The aim is to determine the biaxial strain in the (001) plane for which Ta2O5 (Pmmn) attains a density of 7.517 g/cm³, within a tolerance of 0.010 g/cm³. The calculations are carried out in the unnamed code with PBEsol. Calculations are available only at the following settings: 0, +0.75, +1.5 and +2.25 %.

The search begins at 0 %, where the result is 7.606 g/cm³.

So far the result is too high. It is known that stretching a crystal usually lowers its density. The search therefore moves to +1.5 %, which yields 7.412 g/cm³.

A straight line through the last two runs reaches the target at about +0.69 %. The nearest available setting is +0.75 %, which gives 7.516 g/cm³.

The search concludes after three runs: at +0.75 % the 7.517 g/cm³ target is met, with 7.516 g/cm³.

For reference, all runs are summarised below in chronological order.

| strain (%) | density (g/cm³) |
|---|---|
| 0 | 7.606 |
| 1.5 | 7.412 |
| 0.75 | 7.516 |